# Selecting from crystals of space group Pm-3 by target Debye temperature

Calculations with MACE-MPA-0 in MACE are run on one candidate at a time to find which of 10 crystals of space group Pm-3 has a Debye temperature of 341 K, within 5 K. Earlier calculations give the following volume per atom for each candidate.

```
candidate	volume per atom (Å³)
RhIrW6	15.281
Nb6ZnSn	18.206
CoCuMo6	14.926
CoCuW6	14.872
Cr6SiAs	11.517
PtIrMo6	15.498
Ta6SiGe	16.426
Ti6GaPb	17.369
Nb6SiAs	17.009
Hf6GaPb	21.325
```

Earlier results suggest that, within crystals of space group Pm-3, the Debye temperature is mostly lower where the volume per atom is larger. This informs the next choice.

The first candidate is RhIrW6, with a Debye temperature of 318 K. That is too low. The next candidate has a smaller volume per atom: CoCuW6 (14.872 Å³), which gives 338 K. The result is close enough to the target, and the search among crystals stops here.